The question addressed here is which of 13 crystals that contain aluminium reaches a mean nearest-neighbour distance of 1.981 Å, allowing a deviation of 0.030 Å. Candidates were calculated singly with revTPSS in VASP.

The mean atomic mass is available for all candidates and is tabulated here.

| candidate | structure | mean atomic mass (u) |
|---|---|---|
| Al5W3 | P4/mmm | 85.8 |
| TiTaAl9Ni | Fmm2 | 44.2 |
| AlIr | CsCl type | 109.6 |
| AlGaCu2O4 | P-3m1 | 36.0 |
| Al4SbAs2P | R3m | 51.3 |
| AlBAs2 | Pmn2_1 | 46.9 |
| Al2InAsP2 | I-4m2 | 50.9 |
| Mg2TaAlO6 | P4/mmm | 35.3 |
| GaAlAs2 | Pmn2_1 | 61.6 |
| AlGaF6 | R-3 | 26.3 |
| Al3GaB2Sb6 | P31m | 75.2 |
| Y2AlGa3N6 | Cm | 41.5 |
| AlInP2 | P3m1 | 50.9 |

Within crystals that contain aluminium, the mean atomic mass and the mean nearest-neighbour distance have mostly risen together in earlier results, those with a higher mean atomic mass having a larger mean nearest-neighbour distance. The next candidate is chosen accordingly.

The search begins with Al4SbAs2P, which gives 2.456 Å. The next candidate is AlGaF6, selected for its lower mean atomic mass of 26.3 u, since the previous value was too high. Its result is 1.827 Å. The last two results define a straight line. It reaches the target at a mean atomic mass of about 32.4 u. Among those left, Mg2TaAlO6 is closest, at 35.3 u, and gives 1.990 Å. This crystal meets the target within the tolerance and is the one sought.